Locating the share of O replaced by N at which HfTiO4 (Cm) reaches a target gap between filled and empty levels

The question is which share of O replaced by N brings the gap between filled and empty levels of HfTiO4 (Cm) to 0.72 eV, within 0.01 eV. Calculations with vdW-DF2 in SIESTA 5.4.2 answer it. Structures: relaxed with PBE prior to these calculations. The available settings are limited to 0, 4.17, 6.25 and 12.5 %.

At 6.25 % the result is 0.70 eV.

Too low. With one run the direction is unknown, so a second run is made at 0 %: 2.97 eV.

Since the target falls between the results at 0 % and 6.25 %, the next run is at 4.17 %. It gives 0.72 eV.

This meets the target of 0.72 eV within tolerance, so no further runs are needed.